I wanted to find the share of Cd replaced by Zn at which CdO (zinc blende) has a Debye temperature of 217.8 K, give or take 3.0 K, and used WC in SIESTA to get there. For this I'm restricted to runs at 0, 25, 50, 75 and 100 %.

At 50 % the first calculation gives 249.7 K. This is above the target, but one run isn't enough to know where to go, so the second run was at 0 %, giving 210.0 K.

Because 0 % and 50 % enclose the target, I went to 25 %, which lies between them. The result is 227.0 K. The target of 217.8 K lies between the results for 0 % and 25 %, which are neighbouring settings, but neither result is within the tolerance. The closer one is 0 %, with 210.0 K. A straight line between the two results reaches the target at about 11 %.